The question considered here is which biaxial strain in the (100) plane gives WMoS4 (C2/m) a band gap of 1.788 eV, to within 0.007 eV. It is answered with GFN1-xTB calculations carried out in tblite. The geometries were not optimised in this step, having previously been relaxed with PBE+D3(BJ). The set of settings at which calculations were possible is limited to -1, -0.5, 0, +0.5 and +1 %.

A first run is made at +0.5 %, giving 1.902 eV.

This value is too high. Since a single run does not indicate in which direction to proceed, a second calculation is made at +1 %, which yields 1.792 eV. The target is thus reached within the tolerance, and the search ends here.